Among 11 crystals of three elements, I want the one whose volume per atom comes to 11.44 Å³ within 1.00 Å³. The volume per atom is calculated with r2SCAN in the unnamed plane-wave code, candidate by candidate. The mean atomic mass is already known for every candidate:

\begin{tabular}{lrr}
\hline
candidate & structure & mean atomic mass (u) \\
\hline
MgGa2As2 & R-3m & 63 \\
HfPtSi & half-Heusler & 134 \\
BiSbSe4 & Cmcm & 108 \\
Zr3NbO8 & I4/mmm & 41 \\
NiCuO2 & P-4m2 & 39 \\
NiRuSi & half-Heusler & 63 \\
Ca3BiP & P-6m2 & 72 \\
TiTaN2 & P-3m1 & 64 \\
ZnIn2S4 & spinel & 60 \\
SrZrO3 & Imma & 45 \\
LaRhGe3 & I4mm & 92 \\
\hline
\end{tabular}

My choice follows earlier results for crystals of three elements, in which a higher mean atomic mass mostly came with a larger volume per atom.

I begin with NiRuSi and get 13.64 Å³.

Too high, so next a crystal with a lower mean atomic mass: ZnIn2S4, at 60 u. It gives 21.51 Å³.

For ZnIn2S4 the value went the wrong way despite its mean atomic mass, so the rule of thumb does not hold every time. The search continues. Since the value is too high, I pick NiCuO2, whose mean atomic mass is lower at 39 u. Result: 10.17 Å³.

Drawing a straight line through the last two points, I expect the target near a mean atomic mass of 41 u. I take Zr3NbO8 (41 u) and get 10.81 Å³.

This crystal meets the target of 11.44 Å³, and the search is over.